To identify a crystal with a band gap of 5.07 eV (tolerance 0.20 eV) among 15 crystals that contain gallium, HSE06 calculations were run in VASP 6.6.1 for one candidate at a time. All crystal structures had been relaxed with r2SCAN before these calculations. The search was guided by the known mean atomic mass of each candidate, given in the table below.

| candidate | mean atomic mass (u) |
|---|---|
| ScGa2InO6 (P-3m1) | 39.5 |
| AlGaInN3 (P3m1) | 42.3 |
| ScZnGaO4 (R3m) | 34.9 |
| Al2GaInS6 (R3) | 43.1 |
| GaFeCo2 (Heusler) | 60.9 |
| BaGaGeF (P4/nmm) | 74.7 |
| GaIn3P4 (P-43m) | 67.3 |
| GaCuTe2 (I-42d) | 97.1 |
| Sc7Ga5Ge6O30 (P1) | 32.9 |
| Sc3Ga2InN6 (C2) | 39.4 |
| Ga3AsP2 (P-4m2) | 57.7 |
| GaInCu2S4 (I-42m) | 55.0 |
| YScGaN3 (Imm2) | 40.9 |
| Ga2In3Sb5 (C2) | 109.3 |
| AlGa5As2N4 (P3m1) | 48.5 |

Earlier results for crystals that contain gallium had shown a tendency for those with a higher mean atomic mass to have a smaller band gap, and the search made use of this.

1. The initial candidate, AlGa5As2N4, gave a band gap of 0.00 eV.
2. The value was below the target. A crystal with a lower mean atomic mass, Sc7Ga5Ge6O30 at 32.9 u, was calculated next and yielded 5.18 eV.

The search was concluded with Sc7Ga5Ge6O30, which yielded 5.18 eV after two runs.